The search covered 10 crystals that contain indium, and the aim was a band gap of 3.025 eV, within 0.100 eV. The band gap was obtained for each candidate in turn with rSCAN in GPAW 26.7.0. All structures used here had first been relaxed with PBEsol.

The table below lists the mean atomic mass of the candidates, which was known before the search began.

```
candidate           mean atomic mass (u)
Al2GaInO6 (Pm)                        33
InAg3 (P-3m1)                        110
ScGaIn2O6 (R3)                        44
In4SbAs2P (Cm)                        95
InCuTe2 (I-42d)                      108
Al2InSb2As (I-4m2)                    81
LuGa2InO6 (P-3m1)                     53
In3Sb2As (Imm2)                      110
AlInSbAs (Pmm2)                       85
GaInSbP (P3m1)                        84
```

In choosing among the candidates, use was made of earlier results for crystals that contain indium: those with a higher mean atomic mass had mostly shown a smaller band gap.

The search began with AlInSbAs, which gave 0.585 eV.

Since the result was too low, the search moved to Al2GaInO6, a crystal with a lower mean atomic mass of 33 u. Its value was 3.213 eV.

A linear estimate from the last two results placed the target near a mean atomic mass of 37 u. The closest remaining candidate was ScGaIn2O6, with 44 u, which gave 2.993 eV.

This met the target: ScGaIn2O6 gave 2.993 eV, and no further candidates were needed.